## Which of the crystals of space group Cmmm has the wanted minimum direct gap?

This search goes through 11 crystals of space group Cmmm, calculating one minimum direct gap at a time with r2SCAN in the unnamed plane-wave code, until one comes within 0.100 eV of 2.959 eV.

The formation energy of each candidate is known from earlier calculations and is listed below.

| candidate | formation energy (eV/atom) |
|---|---|
| KBiF4 | -2.66 |
| Nb2O5 | -2.86 |
| Mg3ZnSe4 | -1.21 |
| NbSbO4 | -2.05 |
| ScTaO4 | -3.43 |
| YIn3N4 | -0.44 |
| ZrTi2Pb3O9 | -2.56 |
| SiGeSn2O8 | -2.01 |
| NbAsO4 | -1.95 |
| ZrHfO4 | -3.72 |
| InAsO4 | -1.44 |

For crystals of space group Cmmm, a higher formation energy has mostly gone together with a smaller minimum direct gap in earlier results, and this helps us decide which candidate to try. For SiGeSn2O8, the first candidate, the calculated minimum direct gap is 2.313 eV. The value falls short of the target, so we go to a lower formation energy. For ZrTi2Pb3O9 (formation energy -2.56 eV/atom), the result is 2.484 eV. Too low. The next choice is Nb2O5, with a lower formation energy of -2.86 eV/atom, and it yields 2.684 eV. From a linear estimate, a formation energy of about -3.27 eV/atom should hit the target. Of the remaining crystals, ScTaO4 is closest at -3.43 eV/atom, and its result is 3.132 eV. The search ends without finding the crystal. As the rule guiding the search and the results so far suggest, its formation energy should be between -3.43 eV/atom and -2.86 eV/atom. No candidate that has not yet been tried lies in this interval. Of the crystals computed, ScTaO4 gave the closest value, 3.132 eV.